The question was at which strain along [001] under uniaxial stress the density of states near the Fermi level of TiWO4 (Cmmm) comes to 0.69 states/eV per atom, within 0.01 states/eV per atom. I answered it by calculations with PBE in SIESTA 5.4.2. Please keep in mind that the runs are restricted to -2.4, -1.2, 0, +1.2 and +2.4 %.

At −1.2 %, the first calculation gave 0.61 states/eV per atom. Since the value was too low and the direction was not yet known, I made a second run at 0 %, obtaining 0.63 states/eV per atom. On a straight line through the two latest runs, the target falls at about +3.6 %. The run at +2.4 %, the closest available, gave 0.69 states/eV per atom. With this result the target is met within the tolerance, after three runs.